# CsLiZnF4 (P4/mmm): reaching a set lattice parameter c by adjusting pressure

This part concerns CsLiZnF4 (P4/mmm). Using PET-OMAD-S calculations in UPET, I search for the pressure at which its lattice parameter c is 6.454 Å, give or take 0.030 Å. For this question I am limited to the settings 0, 2, 4, 6 and 8 GPa, and I cannot place runs between them.

At 0 GPa I get 6.949 Å. The value so far was too high. Since pressure usually shortens the lattice parameters, I moved to 4 GPa, on the side this points to, and obtained 6.570 Å. From a straight line through the two most recent points, the target should be near 5.2 GPa. Running at 6 GPa, the closest available setting, gives 6.450 Å. Since this is within the tolerance, no further runs were needed.